At which pressure does KScSn2O6 (Amm2) have a band gap of 4.087 eV, to within 0.060 eV? Calculations with PBE0 in VASP are used to answer this. Before these calculations, all structures were relaxed with r2SCAN. We can run the calculations at 0, 4, 8 and 16 GPa, and at no other settings.

The search begins at 0 GPa, which gives 3.742 eV. Too low at the extreme setting means the remaining settings are all on one side. The next run uses 8 GPa and returns 4.405 eV. The linear estimate through the last two points is about 4.2 GPa. At 4 GPa, the nearest setting available, the result is 4.090 eV. That is close enough to 4.087 eV, and the search stops after three runs.